The task is to find the thickness of a film with (11-20) faces at which ZnSiN2 (P3m1) has a surface energy of 1.211 J/m², to within 0.004 J/m². The surface energy is calculated with r2SCAN in VASP 6.6.1. The available settings are 4.6, 6.1, 7.6 and 9.1 Å, and no other values can be run.

A first run is made at 9.1 Å, and it gives 1.138 J/m². Next comes 6.1 Å, which gives 1.222 J/m². It is chosen because the first run, made at the extreme setting, gave a value that was too low, so only settings on the opposite side are left to try. The target lies between the results at 6.1 Å and 9.1 Å, so the next run is at 7.6 Å, between the two. It gives 1.212 J/m². That result is close enough to 1.211 J/m², and the search stops after three runs.

To close, the runs are gathered in one table, kept in the order in which they were made.

| thickness (Å) | surface energy (J/m²) |
|---|---|
| 9.1 | 1.138 |
| 6.1 | 1.222 |
| 7.6 | 1.212 |